## Molybdenum-doped crystals that contain carbon: selection of a candidate by change in volume per atom

The question addressed is which of 10 molybdenum-doped crystals that contain carbon reaches a change in volume per atom of 2.2 %, within 0.1 %. The change in volume per atom is obtained candidate by candidate from MACE-MPA-0 calculations in MACE.

Values of the distance to the site's neighbours from earlier calculations are listed below for all candidates.

| candidate | crystal structure | defect | mean distance to neighbours (Å) |
|---|---|---|---|
| TiCrC2 | R-3m | Mo-doped, cell of 28 atoms | 2.1120 |
| Zr5C3N2 | R-3m | Mo-doped, cell of 30 atoms | 2.2969 |
| Ti3WC4 | R-3m | Mo-doped, cell of 32 atoms | 2.1644 |
| HfTaNbC3 | I4mm | Mo-doped, cell of 30 atoms | 2.2558 |
| HfTi3CN3 | R3m | Mo-doped, +4.5% biaxial strain in the (0001) plane, cell of 32 atoms | 2.2385 |
| TaC | NiAs type | Mo-doped, cell of 36 atoms | 2.2740 |
| Nb2VCN2 | P-6m2 | Mo-doped, cell of 24 atoms | 2.1553 |
| HfNbCN | R3m | Mo-doped, cell of 28 atoms | 2.2581 |
| Nb2AlC | P6_3/mmc | Mo-doped, cell of 32 atoms | 2.1522 |
| ZrHf3C4 | R-3m | Mo-doped, cell of 32 atoms | 2.2824 |

Since earlier results for molybdenum-doped crystals that contain carbon show a smaller change in volume per atom mostly where the distance to the site's neighbours is larger, the candidates are chosen with this in view.

1. For Mo-doped Nb2VCN2, the first candidate, the change in volume per atom comes out as 1.0 %.
2. As the result falls short of the target, the next candidate should have a smaller distance to the site's neighbours. Mo-doped TiCrC2, at 2.1120 Å, is chosen and yields 2.2 %.

It is thus the crystal that was sought, and the search ends here.